Identifying a crystal with the required electron affinity among films with (11-20) faces

The aim is to identify which of 10 films with (11-20) faces has an electron affinity of 3.70 eV, within 0.10 eV. The electron affinity is calculated for one candidate at a time, using HSE06@PBE in GPAW 26.7.0. The crystal structures used in these calculations had previously been relaxed with PBE.

The table below lists the previously calculated band gap for each of the candidates.

| candidate | crystal structure | film | band gap (eV) |
|---|---|---|---|
| AgSbTeSe(11-20) | P3m1 | 8.5 Å | 1.4 |
| MgZnSe2(11-20) | R3m | 16.6 Å | 2.8 |
| CsRbI2(11-20) | R-3m | 10.8 Å | 4.3 |
| BN(11-20) | wurtzite | 8.9 Å | 5.3 |
| Y2Se2S(11-20) | P-6m2 | 6.6 Å | 1.4 |
| AlSb(11-20) | wurtzite | 6.6 Å | 1.1 |
| CaClF(11-20) | P6_3/mmc | 7.8 Å | 6.8 |
| Al2GaSb2As(11-20) | P3m1 | 6.4 Å | 0.7 |
| ZnCdSe2(11-20) | R3m | 16.8 Å | 1.9 |
| BaAg2S2(11-20) | P-3m1 | 6.6 Å | 2.1 |

Among films with (11-20) faces, a larger band gap has mostly been found together with a smaller electron affinity in earlier results, and the search is directed accordingly. CaClF(11-20) is taken as the first candidate. The calculated electron affinity is 1.44 eV. This is too low, so a crystal with a smaller band gap is chosen next: MgZnSe2(11-20), with a band gap of 2.8 eV. It gives 3.74 eV. With this result the search is complete after two runs. The crystal matches 3.70 eV within the tolerance.